Search over pressure for a given minimum direct gap of ScBO3 (R-3c)

The aim is to find the pressure at which the minimum direct gap of ScBO3 (R-3c) reaches 4.26 eV, to within 0.01 eV. This is answered with PBEsol calculations in VASP. It should be borne in mind that the workflow permits runs at 0, 1.5, 3 and 4.5 GPa alone.

At 0 GPa, the starting point, the result is 4.23 eV. The first run was made at one end of the range of settings, and its value came out too low. Only settings on one side of it therefore remain, so 1.5 GPa was run next, giving 4.26 eV. This is within tolerance of the target, so the search ends here.